At which strain along [1-100] under uniaxial stress does the density of BN (P6_3/mmc) come to 2.38 g/cm³, within 0.01 g/cm³? The following runs with LDA in CP2K 2026.2 settle this. In this workflow the setting can take the values -3, -1.5, 0, +1.5 and +3 % and nothing in between.

Our first setting is 0 %. The result is 2.35 g/cm³. The current value is too low. Since stretching a crystal usually lowers its density, the next setting has to lie on the side that corrects this, which is −3 %. It gives 2.41 g/cm³.

From a straight line through the last two points, the target should lie near −1.5 %. The nearest setting we can use is −1.5 %, and it gives 2.38 g/cm³. The result is within the tolerance, which ends the search.